Which of 15 crystals of three elements reaches an effective hole mass of 2.39 mₑ, within 0.09 mₑ? We answer this with PBE in CP2K, calculating one candidate at a time. Each candidate already has a minimum direct gap from earlier calculations. The table collects these values.

<table>
<tr><th>candidate</th><th>minimum direct gap (eV)</th></tr>
<tr><td>CaTa2O6 (P4_2/mnm)</td><td>2.611</td></tr>
<tr><td>YAl2N3 (Cm)</td><td>2.562</td></tr>
<tr><td>CeSO (half-Heusler)</td><td>0.548</td></tr>
<tr><td>Zr3Sn3N8 (P-6)</td><td>0.974</td></tr>
<tr><td>YNbO4 (P-4m2)</td><td>1.994</td></tr>
<tr><td>Y2ZnO4 (R3m)</td><td>2.328</td></tr>
<tr><td>Ti5SiN8 (R-3m)</td><td>0.618</td></tr>
<tr><td>SiSn3C4 (P-43m)</td><td>1.922</td></tr>
<tr><td>ZrCoP (half-Heusler)</td><td>1.987</td></tr>
<tr><td>YAlN2 (R3m)</td><td>2.446</td></tr>
<tr><td>Al2GaP3 (P3m1)</td><td>1.972</td></tr>
<tr><td>VInO4 (Cmmm)</td><td>0.548</td></tr>
<tr><td>Si3SnC4 (R3m)</td><td>2.117</td></tr>
<tr><td>Sc4InN5 (I4/m)</td><td>1.509</td></tr>
<tr><td>Hf3TiSe8 (Pmm2)</td><td>0.541</td></tr>
</table>

Earlier results for crystals of three elements show that those with a larger minimum direct gap mostly have a larger effective hole mass. This guides the choice among the candidates.

1. For Al2GaP3, the first candidate, the calculation yields 0.28 mₑ.
2. Too low, so we choose CaTa2O6, whose minimum direct gap is larger at 2.611 eV. Its result is 2.47 mₑ.

This crystal meets the target, and the search ends.